### Finding a crystal with a target electron affinity among films with (111) faces

This search runs through 11 films with (111) faces, one PBE calculation in VASP 6.6.1 at a time, until an electron affinity of 3.792 eV, within 0.200 eV, turns up. Earlier calculations already give the band gap of each candidate, listed below.

```
candidate       crystal structure                              film  band gap (eV)
Si(111)                   diamond                   9.5 Å, H-capped           1.14
Rb2SnBr6(111)               Fm-3m                            19.1 Å           1.45
Cs2PbCl6(111)               Fm-3m                             6.3 Å           1.64
SrH2(111)                fluorite                            10.2 Å           1.66
Li4Cu2Te3(111)                  –           11 Å, Cu at the surface           0.92
Ca2BrF3(111)                    –           13 Å, Br at the surface           4.31
Cs2SnI6(111)                Fm-3m                            20.9 Å           0.41
CaF2(111)                fluorite                             6.4 Å           6.50
Cu2O(111)                   Pn-3m                            10.0 Å           0.50
BaF2(111)                fluorite                            18.0 Å           6.10
Si3F(111)                       –  10 Å, H-capped, F at the surface           0.92
```

Earlier data on films with (111) faces suggest that the band gap and the electron affinity move apart: a larger band gap mostly comes with a smaller electron affinity. The choice of candidates follows this.

The search starts with BaF2(111). Its electron affinity is 1.116 eV.

Since the value lies below the target, we choose SrH2(111) for its smaller band gap, 1.66 eV. Its result is 2.498 eV.

The result falls short. The next candidate, Cs2SnI6(111), has a smaller band gap of 0.41 eV and yields 5.294 eV.

A straight line through the last two results puts the target at a band gap of about 1.08 eV. Of the remaining candidates, Si(111) comes nearest with 1.14 eV, and it gives 3.696 eV.

The result meets the target of 3.792 eV, so this crystal is the answer.